### Searching crystals of space group C2 for a wanted longitudinal speed of sound

I looked for a longitudinal speed of sound of 6.0 km/s, within 0.1 km/s, among 9 crystals of space group C2. Each candidate was calculated in turn, using PET-MAD-S 1.6 in UPET 0.3.1.

These are the volumes per atom from earlier calculations, one per candidate.

| candidate | volume per atom (Å³) |
|---|---|
| Cd2Sn2AsP3 | 26.2 |
| In5Sb2AsN2 | 24.3 |
| Al2GaIn4As7 | 25.9 |
| TiTaSi2Ge2 | 15.0 |
| Ga3In2As5 | 24.9 |
| ZnCdCu4Sn2S8 | 20.5 |
| Ga2In4Sb3As2P | 28.9 |
| Ga2Cu2TeS3 | 20.6 |
| ScAlGa2In4N8 | 13.6 |

The choice follows a trend seen for crystals of space group C2: where the volume per atom is larger, the longitudinal speed of sound is mostly lower.

I started with ScAlGa2In4N8, which gave 6.4 km/s.

Too high. Next was TiTaSi2Ge2, with a larger volume per atom of 15.0 Å³. The result was 6.0 km/s.

This one fits, so I stopped here.